The question is at which pressure the lattice parameter a of GaAg2 (P-62m) reaches 7.461 Å. A tolerance of 0.005 Å is allowed. Calculations with LDA in CP2K 2026.2 answer it. Only the following settings can be computed: 0, 1.5, 3 and 6 GPa.

A run at 0 GPa comes first. It returns 7.560 Å. The value so far is too high. We know that pressure usually shortens the lattice parameters. The next setting is therefore 3 GPa. It gives 7.506 Å. Draw a straight line through the last two points. It meets the target near 5.5 GPa. At 6 GPa, the closest setting, we get 7.458 Å. This is within the tolerance. The search ends.